**Finding the biaxial strain in the (010) plane that gives SnPbF4 (C222_1) a chosen density**

We want to find the biaxial strain in the (010) plane at which SnPbF4 (C222_1) has a density of 6.198 g/cm³, give or take 0.030 g/cm³. To find it, we run PBEsol calculations in Quantum ESPRESSO. The available settings are limited to -2, -1, 0, +1 and +2 %.

Starting at -2 %, the result is 6.593 g/cm³. Our current value is too high, and stretching a crystal usually lowers its density. The search therefore moves to 0 %, which gives 6.340 g/cm³.

A straight line through the last two runs reaches the target at about +1.1 %. The nearest setting available is +1 %, which gives 6.213 g/cm³. That is within the tolerance, so the search ends here.